**A target maximum zone-centre phonon frequency without LO shift among crystals of space group Fd-3m**

Among 8 crystals of space group Fd-3m, we look for a maximum zone-centre phonon frequency without LO shift of 140 cm⁻¹, within 30 cm⁻¹. Calculations with PBEsol in the unnamed code handle one candidate at a time. Before any calculation, the mean atomic mass of every candidate is at hand:

```
candidate  mean atomic mass (u)
In3Te4                    122.1
AlIn                       70.9
Si3N4                      20.0
PbS2                       90.4
LiGa                       38.3
MgAl                       25.6
Nb2Hg2O7                   63.5
LiAl                       17.0
```

Among crystals of space group Fd-3m, a higher mean atomic mass usually goes with a lower maximum zone-centre phonon frequency without LO shift. The search uses this as a guide. First up is LiGa, with a result of 366 cm⁻¹. The result is too high. The next pick is Nb2Hg2O7, with a higher mean atomic mass of 63.5 u. It returns 861 cm⁻¹. With Nb2Hg2O7, the value went the wrong way. The mean atomic mass clearly does not tell the whole story. We continue. Since the value is too high, In3Te4 follows, its mean atomic mass being higher at 122.1 u. It yields 148 cm⁻¹. That makes this crystal the answer. It took three runs to find it.